The question is at which biaxial strain in the (10-10) plane the volume per atom of In4CoAu (R-3m) reaches 22.88 Å³, within 0.05 Å³. Calculations with PBE in VASP answer it. Runs can be carried out at -2.4, -1.2, 0, +1.2 and +2.4 % and at no other settings.

The first setting tried is 0 %. The calculation gives 22.28 Å³. The last value was too low. It is known that stretching a crystal usually gives it more volume. We therefore try +1.2 %. With this setting the result is 22.56 Å³. A straight line through the last two runs reaches the target at about +2.6 %. The nearest available setting is +2.4 %. It gives 22.85 Å³. The result falls inside the tolerance. The search is complete.